Sought among 11 films that contain silicon: a work function of 4.22 eV, within 0.03 eV. Candidates are calculated one at a time with PBE in GPAW. Known mean nearest-neighbour distances of the candidates, taken from earlier calculations, are listed below.

```
candidate       crystal structure                     film  mean nearest-neighbour distance (Å)
Fe2Si(10-10)                P-3m1                    6.8 Å                               2.3677
LaAu2Si2(100)              I4/mmm                    6.6 Å                               2.6386
NbV2Si6(001)                 C222                   19.3 Å                               2.5069
Si2Ge2SnC(100)               Imm2                    7.7 Å                               2.0983
TiPtSi2(100)               Pmn2_1                    8.1 Å                               2.5206
TiSiGe(001)                  P2/c                    6.1 Å                               2.5236
Si4C(110)                    C2/m                    4.8 Å                               2.0409
NiPtSi2(100)               Pmn2_1                    5.3 Å                               2.3093
HfTi2Si3(010)                   –  13 Å, Hf at the surface                               2.6394
HfSi(001)                    Pnma                   10.5 Å                               2.5700
PdPtSiGe(010)              Pmc2_1                   12.3 Å                               2.4374
```

In earlier results for films that contain silicon, mean nearest-neighbour distances and work functions mostly move in opposite directions: a larger mean nearest-neighbour distance usually means a smaller work function. This guides the choice. First candidate: HfSi(001), 4.04 eV. Since the target is undershot, the next candidate is NbV2Si6(001), whose mean nearest-neighbour distance is smaller at 2.5069 Å, and it returns 4.23 eV. This crystal is the one looked for, and the search ends here.